Setting the volume per atom of Ba2CaNb3O9 (Cmmm) through the choice of strain along [100] under uniaxial stress

We seek the strain along [100] under uniaxial stress at which the volume per atom of Ba2CaNb3O9 (Cmmm) reaches 13.222 Å³ within 0.009 Å³, using calculations with PET-OMAD-S in UPET 0.3.1. Computations were restricted to -2, -1, 0, +1 and +2 %.

Starting at 0 %, the result is 13.265 Å³.

Because stretching a crystal usually gives it more volume, a value that is too high calls for -1 %. This gives 13.217 Å³.

The target of 13.222 Å³ is thus met within tolerance, after two runs.